Calculations with PBE in CP2K 2026.2 are used to determine the share of Si replaced by Ge at which the volume per atom of Si (Ia-3) comes to 21.651 Å³, within a tolerance of 0.200 Å³. For this question we are restricted to runs at 0, 12.5, 50, 87.5 and 100 %.

A first calculation at 0 % returns 18.446 Å³. With the first setting at the end of the range giving a value that is too low, there is only one direction left in which to look. The search therefore continues with 50 %, which yields 20.160 Å³. The previous step moved toward the target without reaching it. We therefore continue to 87.5 %, where the result is 21.651 Å³. This meets the target of 21.651 Å³ within the tolerance, and so the search is finished.

For reference, every run discussed so far is collected in the following table, in the order in which it was carried out.

```
share replaced (%),volume per atom (Å³)
0,18.446
50,20.160
87.5,21.651
```